# Finding a crystal with a given formation energy among crystals that contain tungsten

Which of 10 crystals that contain tungsten has a formation energy of −2.36 eV/atom, within 0.07 eV/atom? We calculated the formation energy one candidate at a time with r2SCAN+D3(BJ)-ATM in the unnamed code. The table gives the known mean atomic mass of every candidate.

<table>
<tr><th>candidate</th><th>mean atomic mass (u)</th></tr>
<tr><td>WMoSe4 (Pmmn)</td><td>99.3</td></tr>
<tr><td>Ir3WO8 (Immm)</td><td>74.0</td></tr>
<tr><td>WMoO4 (P-6m2)</td><td>57.3</td></tr>
<tr><td>WSe2 (R3m)</td><td>113.9</td></tr>
<tr><td>WMoSe4 (P-6m2)</td><td>99.3</td></tr>
<tr><td>Ru3WO8 (Immm)</td><td>51.3</td></tr>
<tr><td>WS2 (R3m)</td><td>82.7</td></tr>
<tr><td>TiWO4 (P-6m2)</td><td>49.3</td></tr>
<tr><td>WSi3O8 (Immm)</td><td>33.0</td></tr>
<tr><td>WMoS4 (P-6m2)</td><td>68.0</td></tr>
</table>

The choice is guided by earlier results for crystals that contain tungsten, in which a higher mean atomic mass mostly came with a higher formation energy.

The search began with WS2, with a result of −1.00 eV/atom. The value is above the target, and the next candidate therefore has a lower mean atomic mass. For WSi3O8, with 33.0 u, the result is −2.50 eV/atom. The value is below the target, and the next candidate therefore has a higher mean atomic mass. For Ru3WO8, with 51.3 u, the result is −1.48 eV/atom. Too high, so a lower mean atomic mass was needed next. TiWO4, with a mean atomic mass of 49.3 u, yields −2.37 eV/atom. The result falls within the tolerance, so this is the crystal the search was looking for.